Task: find the pressure that gives ScNi (CsCl type) a volume per atom of 13.86 Å³, within 0.06 Å³. The answer comes from LDA calculations done in GPAW 26.7.0. Runs can only be done at 0, 4, 8 and 12 GPa.

The first setting is 0 GPa, and it gives 14.63 Å³. The current result is too high, and pressure lowers the volume per atom. The search therefore continues with 4 GPa, which gives 14.21 Å³. A linear estimate from the last two runs points to about 7.3 GPa. The closest setting on offer is 8 GPa. It gives 13.85 Å³. That meets the target within the tolerance, so the search finishes with three runs.